# Selecting among crystals that contain tantalum by shear modulus

Which of 13 crystals that contain tantalum has a shear modulus of 185.8 GPa, within 5.0 GPa? The shear modulus is determined for one candidate at a time with UPET using PET-MAD-S 1.6.

As a starting point, the formation energy of every candidate is available from earlier calculations, and these values are given in the following table.

```
candidate     structure  formation energy (eV/atom)
Ti2Ta3C5         I4/mmm                      -0.893
Ta2NbRu3         P4/mmm                      -0.329
TaNbSiGe           Pmmm                      -0.191
TaW                Cmmm                      -0.060
Ta2Nb3N5             Cm                      -1.370
TaNbW2Si6Ge2         Pm                      -0.269
Ta2W3CN4             Cm                      -0.656
TaNbMoSi6            P2                      -0.457
Ti2Ta3V2C7         R-3m                      -0.792
Hf2Ta3C5         I4/mmm                      -0.894
HfTaSi2          P2_1/m                      -0.681
Ta3NbC4            R-3m                      -0.725
Ta3Nb3CN2            P3                      -0.938
```

Earlier results for crystals that contain tantalum show that those with a higher formation energy mostly have a lower shear modulus, and this trend guided the choice of candidates.

Beginning with TaNbSiGe, one obtains a shear modulus of 62.2 GPa. Too low a result leads next to Ta2Nb3N5, whose formation energy of -1.370 eV/atom is lower, and the calculation gives 212.8 GPa. The linear estimate points to a formation energy of about -1.159 eV/atom, and among the crystals still available Ta3Nb3CN2, at -0.938 eV/atom, lies closest. It gives 101.9 GPa. In this case the search was unsuccessful. Its guiding rule and the data gathered indicate that the wanted crystal would have a formation energy between -1.370 eV/atom and -0.938 eV/atom. Because no untested candidate lies within that interval, the search stopped at this point, with Ta2Nb3N5's value of 212.8 GPa as the nearest result.